Search over pressure for the volume per atom of W4MoN5 (Cm)

At which pressure does the volume per atom of W4MoN5 (Cm) reach 10.25 Å³, within 0.02 Å³? Calculations with PBE in VASP 6.6.1 answer this. Runs are available only at 0, 4, 8 and 12 GPa.

A first calculation at 0 GPa yields 10.35 Å³. It is known that pressure lowers the volume per atom. The value so far being too high, 4 GPa was chosen next and gave 10.24 Å³. The target of 10.25 Å³ is met within the tolerance, and the search is complete. Interpolation between the results gives about 3.64 GPa for exactly 10.25 Å³.